# Searching crystals that contain tin for a chosen band gap

The question here is which of 10 crystals that contain tin has a band gap of 2.379 eV, within 0.200 eV. The band gap is calculated one candidate at a time with HSEsol in the unnamed plane-wave code. The crystal structures used here had been relaxed beforehand with a different method, PBEsol. The table below lists the known mean atomic mass for each of the candidates.

```
candidate                  mean atomic mass (u)
CdSnPbH2 (P3m1)                           88.07
KLaSn2O6 (P4/mmm)                         51.14
CuSnP2 (I-42d)                            61.05
SrSnO3 (cubic perovskite)                 50.87
BaSnO3 (cubic perovskite)                 60.81
Ge3Sn3N8 (C2)                             49.01
Hf4SiGeSn2O16 (P-4m2)                     54.50
TiSiSn2O8 (P3m1)                          36.78
BaMn2Sn2 (I4/mmm)                         96.93
BeSnP2 (I-42d)                            47.42
```

Earlier results for crystals that contain tin show that those with a higher mean atomic mass mostly have a lower value of the band gap. This was used to guide the choice of candidates.

The search starts with SrSnO3, which gives 3.059 eV. This is too high, so the next candidate has a higher mean atomic mass: BaSnO3, with 60.81 u. It gives 2.509 eV. This matches the target of 2.379 eV within the tolerance, so the search among the crystals ends here.